For SiGe (Pmma), the thickness of a hydrogen-capped film with (001) faces is to be found at which the band gap comes to 0.70 eV ± 0.04 eV. Each setting is calculated with PBEsol in GPAW. The possible settings for a run are limited to 5.5, 11.1, 16.6 and 22.2 Å, so the answer has to be found among these values.

Run 1 is made at 5.5 Å. It gives 1.79 eV. The value obtained at the extreme setting used first is too high. This leaves only the settings on one side to be examined, beginning with 16.6 Å, for which the calculation gives 0.70 eV. The result lies close enough to the target of 0.70 eV, and the search stops after two runs.